# Mean nearest-neighbour distance of TiCrO4 (Pmn2_1) as a function of thickness of a film with (100) faces

Runs with PBEsol in the unnamed plane-wave code are used to find the thickness of a film with (100) faces at which TiCrO4 (Pmn2_1) reaches a mean nearest-neighbour distance of 1.7789 Å. A deviation of up to 0.0020 Å is accepted. The settings available for runs are 4.4, 5.8, 7.3 and 8.7 Å, and no others.

A run at 8.7 Å comes first. It gives 1.7843 Å. The first run at an extreme setting gave a value that was too high. This leaves settings on one side only. We therefore try 7.3 Å. The result is 1.7792 Å. The tolerance is met, so the search ends. It took two runs in total.